We search 12 crystals of two elements for a phonon-limited resistivity at 300 K of 11.99 μΩ cm, within 0.60 μΩ cm, calculating one candidate after another with PBEsol as implemented in the unnamed code.

Earlier calculations give the Fermi velocity of each candidate, as listed below.

```
candidate     structure  mean Fermi velocity (×10⁵ m/s)
VW            CsCl type                            5.96
TiW3               Cmmm                            4.74
NbPd3            I4/mmm                            4.59
Ga2Au      antifluorite                           11.17
Cu3Au        Cu3Au type                            8.47
Ag3Au              Pmm2                           11.36
AuSn          NiAs type                           11.39
W2Mo             I4/mmm                            7.43
MoGe2            I4/mmm                            4.01
Nb3Cu              Cmmm                            4.33
YRh           CsCl type                            4.91
CuRh2            I4/mmm                            3.25
```

Earlier results for crystals of two elements show that those with a higher Fermi velocity mostly have a lower phonon-limited resistivity at 300 K, which helps guide the choice here. We begin with NbPd3, whose phonon-limited resistivity at 300 K comes out as 12.64 μΩ cm. That is too high, so we turn to a crystal with a higher Fermi velocity: YRh, whose Fermi velocity is 4.91 ×10⁵ m/s. It gives 7.40 μΩ cm. With the result below the target, we try TiW3, whose Fermi velocity of 4.74 ×10⁵ m/s is lower. Its result is 9.21 μΩ cm. No untried candidate has a Fermi velocity between 4.59 ×10⁵ m/s and 4.74 ×10⁵ m/s, which is where the results so far and the search rule place the wanted crystal. The search therefore ends here without a hit, with NbPd3 closest at 12.64 μΩ cm.